### Finding the thickness of a film with (10-10) faces at which Ta2NbN3 (P-62m) attains a chosen density of states near the Fermi level

Using PBEsol in VASP, I searched for the thickness of a film with (10-10) faces at which the calculated density of states near the Fermi level of Ta2NbN3 (P-62m) equals 0.39 states/eV per atom to within 0.03 states/eV per atom. Calculations can be carried out only at the following settings: 4.5, 9, 13.5 and 18 Å.

The first run, at 9 Å, gave 0.50 states/eV per atom. With the result above the target and no direction yet known, I tried 4.5 Å next, which gave 0.96 states/eV per atom.

This step went the wrong way, so the next run used 13.5 Å, on the opposite side. It gave 0.40 states/eV per atom. The result agrees with the target within the tolerance, and the search was complete after three runs.